The task is to find which of 10 crystals with the spinel structure has a lattice parameter a of 8.28 Å, within 0.10 Å. The lattice parameter a is calculated for one candidate at a time with SCAN in VASP 6.6.1. The mean atomic mass of each candidate is already known and is listed below.

| candidate | mean atomic mass (u) |
|---|---|
| In2CdS4 | 67.18 |
| ZrSi2N4 | 29.06 |
| MgSc2O4 | 25.46 |
| Al2CdS4 | 42.09 |
| MgGa2O4 | 32.54 |
| MgAl2O4 | 20.32 |
| MgTi2O4 | 26.29 |
| Al2CdTe4 | 96.68 |
| MgIn2O4 | 45.42 |
| Ga2CdS4 | 54.30 |

Earlier results for crystals with the spinel structure show that those with a higher mean atomic mass mostly have a larger lattice parameter a. This guides the choice of candidates.

First run: MgIn2O4, with a lattice parameter a of 8.93 Å.

Too high. Moving to a lower mean atomic mass, the next run is MgGa2O4 (mean atomic mass 32.54 u), with a result of 8.33 Å.

The result matches the target, which identifies this crystal as the one sought and ends the search.